I want to know at what biaxial strain in the (001) plane the density of AsTe (rock salt) comes to 6.710 g/cm³, within 0.010 g/cm³, and I determine this from PBEsol calculations run in GPAW. The settings open to me are -1, -0.5, 0, +0.5 and +1 %. Nothing in between can be run.

At +1 % the result is 6.651 g/cm³. It is known that stretching a crystal usually lowers its density. The value I have is too low, so I stepped to +0.5 % on the appropriate side and obtained 6.706 g/cm³. That meets the target within tolerance. I ended the search after two runs.